You wanted to know what share of Hf replaced by Ta brings the density of HfC (zinc blende) to 11.05 g/cm³, give or take 0.07 g/cm³. I ran PBEsol calculations in VASP to find out. The set-up only allows runs at 0, 25, 50, 75 and 100 %, so I can't check any intermediate values.

A first calculation at 25 % came out at 10.54 g/cm³. That is below the target. To see which way the value moves, a second run was needed, and at 75 % it gave 11.27 g/cm³.

A linear estimate from the last two points puts the target at roughly 60 %, so the next run was at 50 %, the closest available setting, giving 10.91 g/cm³. So the search ends without a match. The target, 11.05 g/cm³, falls between the results for the neighbouring settings 50 % and 75 %, and neither is within the tolerance. The closest result is 10.91 g/cm³, for 50 %. On a straight line between the two, the target would be met at about 60 %.

In case it's useful, here is the full set of runs, in the order they were done.

| share replaced (%) | density (g/cm³) |
|---|---|
| 25 | 10.54 |
| 75 | 11.27 |
| 50 | 10.91 |